Setting the volume per atom of MgZn3O4 (P-43m) through the strain along [001] under uniaxial stress

The task was to find, by calculation with PBE in VASP, the strain along [001] under uniaxial stress at which MgZn3O4 (P-43m) has a volume per atom of 12.332 Å³ within 0.006 Å³. I should say that runs are possible at -3, -1.5, 0, +1.5 and +3 % and at nothing in between.

I started at -1.5 %, which gave 12.299 Å³. The value so far is too low. Since stretching a crystal usually gives it more volume, the next setting belongs on the side that corrects this, so I tried +1.5 %, which gives 12.356 Å³. Drawing a straight line through the last two results puts the target at roughly +0.2 %. The closest setting I could use was 0 %, and it gave 12.329 Å³. That meets the target within the tolerance, so there was no need to go further. In all, the search used three runs.